The target is a band gap of 0.757 eV for GeTe (single layer), within 0.020 eV, and the setting to find is the biaxial strain in its plane. The runs used PBE in FLEUR MaX-R8.1. These values rest on structures relaxed with PBEsol. Runs are possible only at -1, -0.5, 0, +0.5 and +1 %.

Starting at 0 % gives 0.594 eV. Too low. One point does not tell which way to move, so the next run is at +0.5 % and gives 0.679 eV.

The linear estimate from the last two runs is about +0.96 %. The closest setting available is +1 %, giving 0.744 eV. This lies within the tolerance of the target, which ends the search.